Runs with PBE in the unnamed plane-wave code search for the share of Ba replaced by Pb that brings the volume per atom of BaTiO3 (R3m) to 12.958 Å³, within 0.020 Å³. Runs are possible only at 0, 33.3, 66.7 and 100 %.

Starting at 0 % yields 13.385 Å³. Already at an end of the range, the first run gave a value that is too high. That leaves settings on one side only. Next is 33.3 %, which gives 13.209 Å³. A straight line through the last two runs reaches the target near 81 %. The nearest available setting is 66.7 %, which gives 13.063 Å³. By a linear estimate, the target lies near 91 %. The next run uses the nearest setting, 100 %, and returns 12.945 Å³. This lies within the tolerance. Done in four runs.